Determination of the share of Co replaced by Rh at which AlCo (CsCl type) attains a prescribed Debye temperature

The following question is considered: at which share of Co replaced by Rh is a Debye temperature of 662.28 K obtained for AlCo (CsCl type), within 7.00 K? It is answered by calculations with PBEsol in Quantum ESPRESSO 7.5. The settings open to calculation are restricted to 0, 33.3, 66.7 and 100 %.

At 66.7 %, the first run yields 540.65 K.
This value is too low. Since a single run does not show in which direction to proceed, a second run is made at 100 %. It gives 514.63 K.
The direction of the last step must be reversed, and the run at 33.3 %, on the other side, gives 587.82 K.
The target has been approached but not reached, and the next run is accordingly made further on, at 0 %. The result is 661.32 K.
Since this falls within the tolerance, the search is complete, four runs having been made.

The runs described above are listed in the table below in the order in which they were carried out.

```
share replaced (%)  elastic Debye temperature (K)
66.7                                       540.65
100                                        514.63
33.3                                       587.82
0                                          661.32
```